At which volume per atom does the pressure of Sn (Pm-3m) reach 3 GPa, within 1 GPa? Calculations with LDA in the unnamed code can answer this. Runs were possible at a fixed set of settings only. These were 24.872, 25.954, 28.117, 29.198 and 30.278 Å³.

The first run is at 28.117 Å³. It gives −2 GPa.
The current value is too low. Here the physics helps, since a smaller volume means a higher pressure. The next setting is therefore 25.954 Å³. It gives 3 GPa.
The target is reached, and the search ends after two runs.